Task: find which of 12 crystals of space group Pmm2 has a Young's modulus of 491 GPa, within 20 GPa. The Young's modulus is calculated for one candidate at a time, with PET-MAD-S 1.6 in UPET.

Earlier calculations give the volume per atom of each candidate:

\begin{tabular}{lr}
\hline
candidate & volume per atom (Å³) \\
\hline
Ti3Mo5N8 & 9.929 \\
ZrTa3Nb2Sn2 & 19.160 \\
NaLaAl2Ge2 & 23.710 \\
GaInBiAs & 30.127 \\
TaVN2 & 9.795 \\
MgCdHg2Se4 & 28.644 \\
Zn3CdTe3S & 27.467 \\
GaIn2AuP4 & 23.091 \\
ZrWC2 & 11.871 \\
Ag3Au3Sn2 & 19.553 \\
KCuAgI3 & 33.614 \\
TiNbN2 & 10.251 \\
\hline
\end{tabular}

Earlier results on crystals of space group Pmm2 are used here. In that group, the Young's modulus is mostly lower where the volume per atom is larger.

NaLaAl2Ge2 is calculated first and gives 84 GPa. Too low, so we look for a smaller volume per atom. TaVN2 has 9.795 Å³. It gives 568 GPa. A straight line through the last two results puts the target at a volume per atom of about 12.009 Å³. Of those left, ZrWC2 comes nearest (11.871 Å³). It gives 350 GPa. The last two results, on a straight line, point to a volume per atom of about 10.528 Å³. TiNbN2 (10.251 Å³) is nearest and gives 503 GPa. This is the crystal in question, and the search is done.